# Solving for the shear strain between [001] and [110] at which AlN (rock salt) reaches a target minimum direct gap

The question is at which shear strain between [001] and [110] the minimum direct gap of AlN (rock salt) reaches 6.890 eV. A tolerance of 0.020 eV is allowed. Calculations with HSE06@PBE in GPAW answer it. The structures used here come from a relaxation with PBEsol. The search is limited to the settings 0, +1.2, +2.4 and +3.6 %.

First run: at +2.4 %, the value is 6.933 eV.

This is too high. One run does not show which way to go. A second run at +3.6 % gives 6.826 eV.

The search ends without a match. Neighbouring settings +2.4 % and +3.6 % bracket the target 6.890 eV. Both results lie outside the tolerance. Setting +2.4 % comes closest, with 6.933 eV. Interpolating between the two gives about +2.9 %.